**The electronic permittivity of crystals of four elements and the search for a target value**

Goal: an electronic permittivity of 4.41 ± 0.20 among 10 crystals of four elements. Candidates are calculated one by one (r2SCAN+D3(BJ)-ATM, the unnamed code).

The table lists the band gap of every candidate, as known from earlier calculations.

| candidate | structure | band gap (eV) |
|---|---|---|
| LaLuGa2O6 | R32 | 4.58 |
| Mg2SiGeP4 | I-4 | 1.70 |
| CaGaAsO | P6_3mc | 2.10 |
| ZrTi3N4O2 | Amm2 | 1.06 |
| AlCdNO | Pmc2_1 | 1.18 |
| K2BrClO6 | R3m | 4.78 |
| Ca2PH3O6 | P-62m | 2.03 |
| CaZnC2O6 | R-3 | 4.81 |
| YV2AlO8 | I-4 | 2.44 |
| Sr2ZrTiO6 | I4/m | 3.13 |

Earlier results for crystals of four elements show that those with a larger band gap mostly have a lower electronic permittivity. This guides the choice. CaZnC2O6 comes first and yields 2.91. The result is too low. Sr2ZrTiO6, with the smaller band gap of 3.13 eV, follows and gives 4.84. Too high, hence LaLuGa2O6, with band gap 4.58 eV, which is larger. It gives 4.44. This crystal is therefore the answer, found after three runs.